For Sc2CdSnO6 (P-6m2), the aim is to locate the pressure at which the density equals 5.42 g/cm³ within 0.02 g/cm³. The runs below were done with r2SCAN in VASP. For this question the available runs cover 0, 3, 6 and 9 GPa only.

At 0 GPa, the starting point, the calculation yields 5.21 g/cm³. The value so far is too low, and since pressure raises the density, the next setting to try is 3 GPa, which gives 5.32 g/cm³. A straight line through the last two runs reaches the target at about 5.7 GPa. The nearest available setting is 6 GPa, which gives 5.43 g/cm³. This meets the target of 5.42 g/cm³ within the tolerance, and the search is complete.